Which of 8 crystals that contain oxygen has a minimum direct gap of 0.9 eV, to within 0.1 eV? To answer this, candidates are calculated one after another with r2SCAN-L, using VASP 6.6.1. All calculations start from structures that had previously been relaxed with r2SCAN. For all candidates the mean atomic mass is available in advance. The values are as follows.

\begin{tabular}{lr}
\hline
candidate & mean atomic mass (u) \\
\hline
NiPbO2 (Cmcm) & 74 \\
InGaZnO4 (R3m) & 45 \\
SrPbO3 (I4/mcm) & 69 \\
GaInCdO4 (R3m) & 52 \\
YCu3Bi2O6 (C2/m) & 66 \\
YCu3Au2O6 (C2/m) & 64 \\
ZnSnO3 (R-3) & 46 \\
TiZnO3 (R-3) & 32 \\
\hline
\end{tabular}

Within crystals that contain oxygen, earlier results suggest that the minimum direct gap is mostly smaller where the mean atomic mass is higher. The candidates are chosen with this in mind.

The first candidate is YCu3Bi2O6, whose minimum direct gap comes out as 1.8 eV. Since the value exceeds the target, the next candidate was chosen with a higher mean atomic mass. This is NiPbO2, at 74 u, and the result was 0.8 eV. This crystal is therefore the one sought, and the search is concluded after two runs.